Search among crystals that contain indium for a crystal with the wanted transverse speed of sound

This search goes through 10 crystals that contain indium one at a time, calculating the transverse speed of sound with PBEsol in VASP, until one reaches 2.20 km/s within 0.04 km/s.

For each candidate, the mean nearest-neighbour distance from previous calculations is listed below.

<table>
<tr><th>candidate</th><th>structure</th><th>mean nearest-neighbour distance (Å)</th></tr>
<tr><td>InCdBiTe</td><td>R3m</td><td>2.86</td></tr>
<tr><td>Na2AlIn</td><td>F-43m</td><td>3.08</td></tr>
<tr><td>LuInCu2</td><td>Heusler</td><td>2.79</td></tr>
<tr><td>ZnIn2Te4</td><td>I-4</td><td>2.70</td></tr>
<tr><td>In2AsP</td><td>Pmm2</td><td>2.58</td></tr>
<tr><td>In2BiAs</td><td>I-42d</td><td>2.72</td></tr>
<tr><td>Ga3InSbAs2P</td><td>Pmm2</td><td>2.45</td></tr>
<tr><td>InAgAu</td><td>half-Heusler</td><td>2.76</td></tr>
<tr><td>ZnIn2S4</td><td>I-4</td><td>2.38</td></tr>
<tr><td>Ga3InAs2N2</td><td>P3m1</td><td>2.16</td></tr>
</table>

Among crystals that contain indium, a larger mean nearest-neighbour distance has mostly gone with a lower transverse speed of sound in earlier results. The search uses this as a guide. We begin with InAgAu. Its transverse speed of sound is calculated as 0.41 km/s. That is too low, so a crystal with a smaller mean nearest-neighbour distance is next: Ga3InAs2N2, whose mean nearest-neighbour distance is 2.16 Å. It gives 2.49 km/s. As the result is above the target, the next candidate should have a larger mean nearest-neighbour distance. ZnIn2S4, at 2.38 Å, comes out at 2.16 km/s. With 2.16 km/s for ZnIn2S4, the target of 2.20 km/s is met, and the search ends after three runs.